## Finding the biaxial strain in the (0001) plane that gives Si3N4 (P6_3/m) the wanted mean nearest-neighbour distance

For Si3N4 (P6_3/m), the mean nearest-neighbour distance should come to 1.7475 Å, within 0.0010 Å, and the task is to find the biaxial strain in the (0001) plane that does this. Calculations are made with PBE+D3 in CP2K 2026.2. For reference, the settings that can be run are -1.5, -0.75, 0, +0.75 and +1.5 %. Values in between cannot be computed directly.

First run: at 0 %, the value is 1.7408 Å.

The value so far is too low. Since stretching a crystal usually moves its atoms apart, the next run moves to +0.75 %, which gives 1.7477 Å.

The result is within the tolerance, so no further runs are needed. The search took two runs in total.

By interpolation, the value would be exactly 1.7475 Å near +0.728 %.